We search 15 crystals of space group I-42m for a volume per atom of 28.288 Å³, within 0.600 Å³. One candidate is calculated at a time, with SevenNet-0 in SevenNet. The table lists the mean atomic mass of each candidate. These values are already known.

| candidate | mean atomic mass (u) |
|---|---|
| BaHf2PbO6 | 79.75 |
| Al2GaInSb4 | 90.69 |
| MnGa2Se4 | 72.90 |
| MnCu2SnS4 | 53.62 |
| ZnAg2GeS4 | 60.25 |
| CoAg2SnS4 | 65.20 |
| LaYAl2O6 | 37.78 |
| MnCu2GeTe4 | 95.63 |
| TaSbO4F2 | 50.59 |
| KNb2BiO6 | 52.99 |
| KAg2AsO4 | 49.22 |
| MgZnSn2As4 | 78.35 |
| SrHf2PbO6 | 74.78 |
| CaAg2SiO4 | 43.49 |
| BaHf2SnO6 | 70.90 |

Among crystals of space group I-42m, a higher mean atomic mass mostly goes with a larger volume per atom. Earlier results show this, and the search uses it.

Candidate 1 is MnGa2Se4, with a result of 25.547 Å³. This is too low. So a crystal with a higher mean atomic mass is next: BaHf2PbO6, with 79.75 u. It gives 14.509 Å³. BaHf2PbO6 goes the wrong way. The mean atomic mass alone does not decide the result. We continue. To bring the value up, the search turns to MnCu2GeTe4, which has a higher mean atomic mass of 95.63 u. Its result is 28.357 Å³. This is the crystal the search looked for.